# Reaching a target density in TiRu (CsCl type) by varying the biaxial strain in the (001) plane

The task is to find the biaxial strain in the (001) plane that brings the density of TiRu (CsCl type) to 8.43 g/cm³, within 0.01 g/cm³. Each run is a PBE calculation in CP2K. Only the settings -0.5, 0, +0.5 and +1 % are open to us.

The first run, at -0.5 %, gives 8.51 g/cm³.

So far the value is too high. We know that stretching a crystal usually lowers its density. The search therefore moves to 0 %. The result is 8.45 g/cm³.

The last step helped but fell short. Going on to +0.5 % gives 8.39 g/cm³.

The target of 8.43 g/cm³ is bracketed by 0 % and +0.5 %. There is no setting between these two. Neither result is within the tolerance. We report 0 % as closest, with 8.45 g/cm³. A straight line between the two results hits the target at roughly +0.17 %.

The table lists every run described above, in the order in which it was made.

```
strain (%)  density (g/cm³)
-0.5                   8.51
0                      8.45
0.5                    8.39
```